The question is at which pressure the lattice parameter a of LaFe2BiO6 (R32) reaches 5.38 Å, to within 0.01 Å. Calculations with VASP 6.6.1 at the PBEsol level are used to answer it. Calculations are, however, available only at 0, 2.5, 5 and 7.5 GPa, so the answer must be drawn from these settings alone.

The calculation at 0 GPa returns 5.46 Å. 2.5 GPa is the setting taken next. The reasoning is straightforward: the value is at present too high, and pressure usually shortens the lattice parameters. At 2.5 GPa the calculation gives 5.44 Å.

The direction was correct and the distance insufficient. A run at 5 GPa, further along, gives 5.41 Å. Drawing a straight line through the two most recent results, one expects the target at roughly 7.5 GPa. At 7.5 GPa, the nearest available setting, the value is 5.39 Å. This agrees with the target of 5.38 Å to within the tolerance, and the search ends after four runs.